We searched among 10 films with (010) faces that contain nitrogen for one with an ionisation energy of 4.908 eV, within 0.070 eV, calculating the ionisation energy of one candidate at a time with r2SCAN in VASP. Each candidate's band gap had been calculated earlier. The values were as follows.

```
candidate        crystal structure    film  band gap (eV)
YSc5N6(010)                   Cmmm  20.4 Å           0.35
HfGeN2O(010)                    Cc  12.3 Å           2.34
YSc2AlInN5(010)               Imm2   6.9 Å           1.33
Ga3AsN2(010)                Cmc2_1   8.9 Å           1.52
AlGa3P2N2(010)                  Cm   7.0 Å           2.01
MgCd2C3N6(010)                C2/m  10.3 Å           2.65
NaNO2(010)                    Imm2   5.4 Å           2.92
AlGa3PN3(010)                   Cm   6.7 Å           2.02
Sc5GaN6(010)                  C2/m   9.4 Å           1.32
Sc4InN5(010)                  Immm   4.5 Å           1.45
```

The choice was guided by earlier results for films with (010) faces that contain nitrogen: among them, a larger band gap mostly came with a higher ionisation energy.

The first candidate was NaNO2(010), whose ionisation energy came out as 6.705 eV.

The last value exceeded the target, so Sc4InN5(010), with its smaller band gap of 1.45 eV, was calculated next, giving 3.953 eV.

Treating the last two results as lying on a straight line suggested a band gap of about 1.96 eV, so AlGa3P2N2(010), with 2.01 eV, was calculated next, yielding 5.635 eV.

Since the last result was too high, a candidate with a smaller band gap was taken. For Ga3AsN2(010) (1.52 eV), 5.409 eV was obtained.

After four runs, the search was stopped. The results gathered and the guiding rule placed the band gap of the wanted crystal between 1.45 eV and 1.52 eV, but no remaining candidate had a value there. Of the crystals computed, Ga3AsN2(010) came closest, with 5.409 eV.